**Selecting from crystals that contain tellurium by bulk modulus**

The goal is a bulk modulus of 23 GPa, within 2 GPa. We test 9 crystals that contain tellurium one by one, using MACE-MPA-0 in MACE 0.3.16.

The table lists the mean nearest-neighbour distance of each candidate, taken from earlier calculations.

```
candidate      structure  mean nearest-neighbour distance (Å)
Zn3Be3Te2Se3S       P31m                                 2.33
Pt3Te2Se4           C2/m                                 2.57
Cd2Pb2Te2SeS          Pm                                 2.76
Zr2HfSnTe8          P2/m                                 2.92
Co2CuTe4          spinel                                 2.56
MoTe3O12           Im-3m                                 1.91
Mg2Pb2Te3Se         Pmmm                                 3.06
LiAuTe4             P2/c                                 2.74
ZnBeTe2             P3m1                                 2.52
```

Earlier results for crystals that contain tellurium show that a larger mean nearest-neighbour distance mostly goes with a lower bulk modulus. This guides the choice.

1. The search begins with Zr2HfSnTe8, which gives 10 GPa.
2. Below the target, the search moves to a smaller mean nearest-neighbour distance and takes Cd2Pb2Te2SeS (2.76 Å). This gives 14 GPa.
3. The last two results suggest, by a linear estimate, a mean nearest-neighbour distance of about 2.40 Å. Zn3Be3Te2Se3S is closest among those left, at 2.33 Å. It yields 61 GPa.
4. A straight line gives about 2.68 Å for the mean nearest-neighbour distance. Among the remaining crystals, LiAuTe4 (2.74 Å) is nearest. The result is 24 GPa.

The tolerance is met. The search is complete after four runs.